There are 11 crystals of three elements to choose from, and the aim is a density of 4.95 g/cm³, within 0.30 g/cm³. Each candidate's density is computed separately at the PBEsol level in VASP. The table below gives the mean atomic mass of each candidate, which is known in advance.

```
candidate          mean atomic mass (u)
Sn2Pb3O7 (I4/mmm)                 80.92
ZrPt2Si2 (I4/mmm)                107.51
GaCuSe2 (R-3m)                    72.80
NdAuPb (P6_3mc)                  182.80
ZnSiSb2 (P4/mmm)                  84.25
Ca4OF6 (P4_2/nmc)                 26.39
InPtSn (Pmmn)                    142.87
Zr2NO (R-3m)                      53.11
CrMoB8 (C2/m)                     23.44
GaIn5Sb6 (Pm)                    114.53
Ti5C2N3 (C2/m)                    30.54
```

Which candidate to try is decided with reference to crystals of three elements, for which earlier work shows that a higher mean atomic mass is mostly accompanied by a higher density.

For ZrPt2Si2, the first crystal calculated, the density is 11.30 g/cm³. As the result exceeds the target, the next candidate should have a lower mean atomic mass. CrMoB8, with 23.44 u, yields 4.95 g/cm³. As the value lies within the tolerance of the target, this crystal is the one sought, found after two runs.